We look for the biaxial strain in the (010) plane that gives SnPbF4 (C222_1) a band gap of 3.529 eV, to within 0.007 eV. Each run is an r2SCAN calculation in GPAW 26.7.0. The choice of settings is fixed. Calculations can be done at -2, -1, 0, +1 and +2 %, and at no other values.

The search begins at +1 %, with a result of 3.561 eV.

The result is too high. One run says nothing about direction. So -1 % is tried. The result is 3.493 eV.

The linear estimate from the last two runs is +0.1 %. Nearest to that is 0 %, which gives 3.524 eV.

The result matches 3.529 eV within the tolerance. We stop here.